Goal: a volume per atom of 5.673 Å³ (within 0.007 Å³) for C (diamond), to be reached by adjusting the biaxial strain in the (001) plane. All runs used SCC-DFTB in DFTB+ 25.1. The runs were limited to -0.5, 0, +0.5 and +1 %. No other settings were possible.

The series began at 0 %, with a result of 5.629 Å³.
Result too low. Because stretching a crystal usually gives it more volume, the search moved to +0.5 %, which returned 5.675 Å³.
The search ended here, since the result was inside the tolerance. Total: two runs.
By interpolation between the runs, the setting for exactly 5.673 Å³ was about +0.478 %.